**Finding the strain along [001] under uniaxial stress at which ZnSnPbSe4 (I-4) reaches a set band gap**

Target: a band gap of 0.536 eV for ZnSnPbSe4 (I-4), with a tolerance of 0.008 eV. The setting to vary is the strain along [001] under uniaxial stress, and the calculations use PBEsol in VASP. We can only run the calculations at -2, -1, 0, +1 and +2 %.

Run one is at 0 %. It gives 0.508 eV. Since the value is too low and one run cannot tell the direction, we also run at +2 %. The result is 0.569 eV. Following a straight line through the two latest results, the target should lie near +0.9 %. The run at +1 %, the nearest setting, gives 0.539 eV. That result is close enough to the target of 0.536 eV, and we stop after three runs.